# Finding the biaxial strain in the (001) plane that gives TiZnCdSe4 (I-4) a target strain normal to the plane

The question is which biaxial strain in the (001) plane gives TiZnCdSe4 (I-4) a strain normal to the plane of 3.451 %, within 0.300 %. Runs at several settings with PET-OMAD-S in UPET answer it. For reference, the available settings are -3, -1.5, +1.5 and +3 %, and no others.

Starting at +3 %, the calculation gives −3.468 %. So far the result is too low, and a crystal that is stretched in a plane usually gets thinner across it. The search therefore continues with +1.5 %, and the value becomes −1.665 %. From the last two runs, a linear estimate gives roughly −2.8 %. The next run is at −3 %, the nearest available setting, with a result of 3.520 %. With this, the target of 3.451 % is reached within the tolerance, and no further runs are needed.

The table below lists every run described above, in the order in which they were made.

| strain (%) | normal strain (%) |
|---|---|
| 3 | −3.468 |
| 1.5 | −1.665 |
| −3 | 3.520 |